Here is the question. At which biaxial strain in the (0001) plane does the mean nearest-neighbour distance of TaMoSe3S (P3m1) reach 2.5321 Å, within 0.0010 Å? We answer it with PBE+D3(BJ) calculations in GPAW. Nothing between the listed points is computed. The available settings are -2, -1, 0, +1 and +2 %.

At -2 %, the first run gives 2.5044 Å. The value came out too low. What we know is that stretching a crystal usually moves its atoms apart. So -1 % is the sensible next step. It gives 2.5107 Å. A linear estimate from the last two points puts the target near +2.4 %. We run at +2 %, the closest available setting. That gives 2.5318 Å. That is close enough to the target. The search took three runs.